This entry records the search for a crystal, among 12 crystals that contain phosphorus, with a band gap of 0.857 eV, within 0.070 eV. The band gap is calculated with MS2 in GPAW, one candidate at a time. The structural parameters on which these values rest were obtained in an earlier relaxation with PBEsol. The table below gives the known mean atomic mass for every candidate.

```
candidate,structure,mean atomic mass (u)
Ga2PN,R3m,46
TaNbP2,Imm2,84
TaNb3As2P2,Pmm2,84
AlGa2P3,Cc,43
Al4SbAs2P,Cm,51
K5AuAsP,P6_3mc,62
GaInSbP,R3m,84
GaInP2,Aem2,62
Al2GaInSbAsP2,Pm,62
Li4Mg4AsP3,P-43m,24
TaP,I4_1md,106
Al8As5P3,Pm,43
```

For crystals that contain phosphorus, previous results show a tendency for the band gap to be smaller where the mean atomic mass is higher. This is used to guide the search.

AlGa2P3 is taken as the starting candidate, and its band gap is found to be 1.925 eV. Too high, so TaNbP2 is tried next, with a higher mean atomic mass of 84 u. Its result is 0.000 eV. This lies below the target. With its lower mean atomic mass of 62 u, K5AuAsP is calculated next and gives 0.831 eV. The result is within the tolerance, and the search ends with this crystal.